The aim is to find the biaxial strain in the (100) plane that brings the density of Cu2Ag3PdSn2 (Pm) to 10.10 g/cm³ within 0.01 g/cm³. We calculate this with PBEsol in VASP. We compute this quantity only at -1, -0.5, 0, +0.5 and +1 %.

At +0.5 %, the calculation yields 10.05 g/cm³.

Because stretching a crystal usually lowers its density and the present value is too low, we choose 0 % as the next setting. It gives 10.09 g/cm³. The result meets the tolerance, and no further runs are needed.